## The share of Co replaced by Cu at which Co5IrWMo (Amm2) attains a given maximum zone-centre vibration frequency

The question is at which share of Co replaced by Cu the maximum zone-centre vibration frequency of Co5IrWMo (Amm2) reaches 276.6 cm⁻¹, within 2.0 cm⁻¹. Calculations with PET-OMat-S in UPET 0.3.1 answer it. No settings other than 0, 20, 60, 80 and 100 % were accessible to the calculations.

At 100 %, the first run yields 230.4 cm⁻¹.

The first run, at the extreme end of the available settings, gives a value below the target, so only the settings on one side remain. The next is 80 %, which gives 237.6 cm⁻¹.

The direction was right but the step too small, so 60 % is tried next, giving 240.3 cm⁻¹.

The target lies further on, and the run at 20 % yields 264.9 cm⁻¹.

A straight line through the last two runs reaches the target at about 1 %. The nearest available setting, 0 %, gives 277.0 cm⁻¹.

This falls within the tolerance, which concludes the search.

The following table gives all runs in the order of their execution.

<table>
<tr><th>share replaced (%)</th><th>max. vibration at Γ (cm⁻¹)</th></tr>
<tr><td>100</td><td>230.4</td></tr>
<tr><td>80</td><td>237.6</td></tr>
<tr><td>60</td><td>240.3</td></tr>
<tr><td>20</td><td>264.9</td></tr>
<tr><td>0</td><td>277.0</td></tr>
</table>